Out of 13 crystals that contain beryllium, which one comes to a density of 5.342 g/cm³, within 0.200 g/cm³? We check the candidates one after another with PBEsol in GPAW. Here is the known mean atomic mass for each candidate:

```
candidate             mean atomic mass (u)
BeTe (rock salt)                     68.31
MnBeSeS (Pmm2)                       43.75
Sc2BeP2S (P-6m2)                     32.16
BeNi (CsCl type)                     33.85
LaBe (CsCl type)                     73.96
BeCo2Ge (Heusler)                    49.88
BeAlB (half-Heusler)                 15.60
Be4CuAs3 (P-6m2)                     40.55
Be2SeS (P-4m2)                       32.26
Zn2BeSe3 (I-4m2)                     62.78
BeCu2 (cubic Laves)                  45.37
Be2Cd4Se3S3 (P3m1)                   66.73
BeCdF4 (Cmmm)                        32.90
```

For crystals that contain beryllium, earlier results show that mean atomic mass and density tend to rise together: a higher mean atomic mass mostly means a higher density. We use this to pick the next candidate.

1. The first candidate is Zn2BeSe3, with a density of 5.088 g/cm³.
2. The result is below the target, so we turn to a crystal with a higher mean atomic mass, namely Be2Cd4Se3S3 (66.73 u), which gives 4.919 g/cm³.
3. The result for Be2Cd4Se3S3 moved away from the target, against the rule of thumb, so the mean atomic mass is not all that counts. The search goes on. Since the value falls short, we look for a higher mean atomic mass and choose LaBe, with 73.96 u. Its result is 5.478 g/cm³.

That settles it: this crystal is the one we were after.